## Setting the mean nearest-neighbour distance of Si5Ge3 (Amm2) by varying the strain along [010] under uniaxial stress

We search for the strain along [010] under uniaxial stress at which the mean nearest-neighbour distance of Si5Ge3 (Amm2) equals 2.346 Å within 0.001 Å, using LDA in VASP. Runs can only be done at -2.4, -1.6, -0.8 and 0 %. Nothing in between is available.

A first run at -0.8 % gives a value of 2.357 Å.

So far the result is too high. It is known that stretching a crystal usually moves its atoms apart. This points to -1.6 % as the next setting, and it gives 2.352 Å.

A straight line through the last two runs reaches the target at about -2.56 %. The nearest available setting is -2.4 %, which gives 2.346 Å.

The target of 2.346 Å is met within the tolerance, and the search finishes after three runs.

Below, the runs discussed above are listed in the sequence in which they were performed.

```
strain (%)  mean nearest-neighbour distance (Å)
-0.8                                      2.357
-1.6                                      2.352
-2.4                                      2.346
```